# How the volume per atom of AlRu (CsCl type) depends on share of Al replaced by Ti: status of the search

The question for AlRu (CsCl type) is at which share of Al replaced by Ti its volume per atom reaches 13.6 Å³, within 0.1 Å³. I am answering it with PET-OMat-S calculations in UPET 0.3.1. Runs are possible only at 0, 33.3, 66.7 and 100 %, so the answer has to come from these settings.

My first calculation was at 100 %. The result is 14.6 Å³. Since the first value, taken at one end of the available settings, was too high, the remaining candidates all lie on a single side. Next comes 33.3 %, and it gives 13.9 Å³. From a straight line through the two most recent points, the target should be near 5 %. Running at 0 %, the closest available setting, gives 13.6 Å³. This result lies within the tolerance, and I ended the search at this point.